Our task is to find, among 11 crystals that contain silver, a crystal whose maximum atomic spin moment is 2.6 μB, within 0.1 μB. We use LDA in VASP 6.6.1 and calculate one candidate after another.

Before we start, it helps to look at the density of states near the Fermi level of each candidate. These values come from earlier calculations:

```
candidate    structure  DOS within 0.2 eV of the Fermi level (states/eV per atom)
GaFeAg2Te4         I-4                                                       0.71
MnCoAgSn         F-43m                                                       0.81
CoAg           WC type                                                       1.34
AlCo2Ag         P4/mmm                                                       1.16
Fe3Ag       Cu3Au type                                                       1.15
MnAlAgPt         F-43m                                                       0.50
CoAg         NiAs type                                                       1.28
Co3Ag3Sn2          R3m                                                       0.93
Mn6ZnAgN2       P4/mmm                                                       1.01
CoCuAgIr          P3m1                                                       1.04
Co5AgSn2            Pm                                                       1.30
```

Here is a helpful pattern from earlier results: among crystals that contain silver, the maximum atomic spin moment mostly falls as the density of states near the Fermi level rises. So we let the density of states near the Fermi level guide our choice.

Our first candidate, Co3Ag3Sn2, gives 1.4 μB. The value is below the target. We move to a lower density of states near the Fermi level and pick MnAlAgPt, with 0.50 states/eV per atom, which gives 3.4 μB. With a straight line through the last two results, the target should be at a density of states near the Fermi level of about 0.67 states/eV per atom. Nearest to that among the rest is GaFeAg2Te4, at 0.71 states/eV per atom, which gives 2.6 μB. That is the crystal we wanted. The search ends here.